This section determines the biaxial strain in the (11-20) plane that brings the density of AlP (wurtzite) to 2.45 g/cm³ within 0.01 g/cm³. The calculations use r2SCAN in GPAW. Our calculations admit no settings other than -3.6, -2.4, -1.2 and 0 %.

The first run, at 0 %, gives 2.34 g/cm³. The value so far is too low. Since stretching a crystal usually lowers its density, the next run moves to −2.4 %, which gives 2.41 g/cm³. The last two runs, joined by a straight line, point to roughly −3.8 %. We choose −3.6 %, the nearest available setting, and find 2.45 g/cm³. That meets the target: at −3.6 % the value is 2.45 g/cm³, after three runs.

The table below collects the runs just described and keeps the order in which they were carried out.

| strain (%) | density (g/cm³) |
|---|---|
| 0 | 2.34 |
| −2.4 | 2.41 |
| −3.6 | 2.45 |